Which of 9 crystals that contain caesium has a band gap of 7.32 eV, to within 0.20 eV? Each candidate is calculated in turn with r2SCAN in VASP. The table below gives the known mean atomic mass of every candidate.

```
candidate,mean atomic mass (u)
Cs2PbPBr (Cmmm),116.8
Cs3CdPb2F9 (P-3m1),73.1
Cs2GeF6 (Fm-3m),50.3
Cs3Mg3BrCl8 (Cm),55.7
Cs2TeBrF6 (Fm-3m),58.7
CsCuO (I4/mmm),70.8
Cs2AuBiI6 (P4/mmm),143.3
Cs3CuF5 (P4/mbm),61.9
CsSb2 (cubic Laves),125.5
```

For crystals that contain caesium, previous results suggest that the band gap is mostly smaller when the mean atomic mass is higher, and the candidates are chosen with this in mind.

The first calculation, for Cs2TeBrF6, gives a band gap of 0.00 eV. Too low, so Cs2GeF6 is chosen next for its lower mean atomic mass of 50.3 u. Its result is 7.27 eV. That matches the target of 7.32 eV, and the search stops after two runs.